The task: find which of 9 crystals of space group P4/nmm reaches a minimum optical phonon frequency of 130 cm⁻¹, within 4 cm⁻¹, calculating one candidate at a time with LDA in GPAW 26.7.0.

The volume per atom of the candidates, taken from earlier calculations, is listed below.

| candidate | volume per atom (Å³) |
|---|---|
| LiBeAs | 13.78 |
| NaAgSe | 20.13 |
| TiCu | 13.38 |
| GeO | 13.03 |
| NaCuSe | 17.58 |
| ZrSiS | 16.22 |
| TiBrCl | 20.15 |
| TiSiSe | 15.37 |
| KPbSb | 35.75 |

For crystals of space group P4/nmm, earlier results link a larger volume per atom to lower values of minimum optical phonon frequency in most cases, which guides the choice of candidate.

The first candidate is LiBeAs, with a minimum optical phonon frequency of 114 cm⁻¹.

That is too low, so a crystal with a smaller volume per atom comes next: GeO, with 13.03 Å³. It gives 131 cm⁻¹.

That meets the target of 130 cm⁻¹, and the search stops after two runs.